At which biaxial strain in the (001) plane does the minimum direct gap of YScAl2N4 (P2/m) reach 0.95 eV, within 0.01 eV? Calculations with r2SCAN in VASP 6.6.1 can answer this. These calculations start from structures that were already relaxed with LDA. Runs were possible at a fixed set of settings only. These were -1.5, -1, -0.5 and 0 %.

At 0 %, the calculation gives 1.08 eV. The first run sat at one end of the range of settings, and its value was too high. That leaves only settings on one side. The next run uses −0.5 %. It gives 1.04 eV.

Draw a straight line through the last two points. It reaches the target near −1.62 %. At −1.5 %, the nearest option, the result is 0.95 eV. That is within the tolerance, and the search ends.